Tuning the refractive index at 589 nm with excitons of CO2 (rutile) by pressure

We want the pressure at which CO2 (rutile) has a refractive index at 589 nm with excitons of 1.54, to within 0.01. The runs below use G0W0+BSE in VASP. The structures used here were first relaxed with r2SCAN+rVV10. The tabulated values were then calculated on those fixed structures. Only the settings 0, 2, 4 and 6 GPa can be used here, so any value in between has to be judged from these runs.

The first run, at 0 GPa, gives 1.48. Starting from an extreme setting, the first result was too low. Settings on that side are exhausted by definition, so we move inward to 4 GPa. The result there is 1.57. Drawing a straight line through the last two results, the target falls at about 2.7 GPa. The nearest setting we can use is 2 GPa. It gives 1.54. This falls inside the tolerance, so no further runs are needed. In total the search took three runs.

The following table gives each run in turn, in the same order as they were made.

```
pressure (GPa),"refractive index at 589 nm, with excitons"
0,1.48
4,1.57
2,1.54
```